### A worked search: minimum direct gap across crystals of space group P-31m

This example shows how to search 8 crystals of space group P-31m for a minimum direct gap of 1.19 eV, to within 0.02 eV, by calculating the minimum direct gap of one candidate at a time with r2SCAN+D3(BJ) in VASP.

Here is the mean nearest-neighbour distance of each candidate, as found in earlier calculations.

```
candidate  mean nearest-neighbour distance (Å)
GeSn2Se6                                 2.607
InSiTe3                                  2.568
AlSnTe3                                  2.772
MgCd2Cl6                                 2.539
ScSiTe3                                  2.556
HfPt2S6                                  2.416
AlGeTe3                                  2.590
Pt2SnS6                                  2.409
```

Among crystals of space group P-31m, a larger mean nearest-neighbour distance has mostly gone with a smaller minimum direct gap in earlier results, and this helps us decide what to try next. Our first calculation is for InSiTe3, and it gives 0.96 eV. The result is below the target, so the next candidate should have a smaller mean nearest-neighbour distance. We choose MgCd2Cl6, with 2.539 Å, and get 4.57 eV. Fitting a straight line to the last two results, we expect the target near a mean nearest-neighbour distance of 2.566 Å. We try ScSiTe3, the nearest remaining candidate at 2.556 Å, and get 1.20 eV. That falls within the tolerance, so the search among the crystals is complete.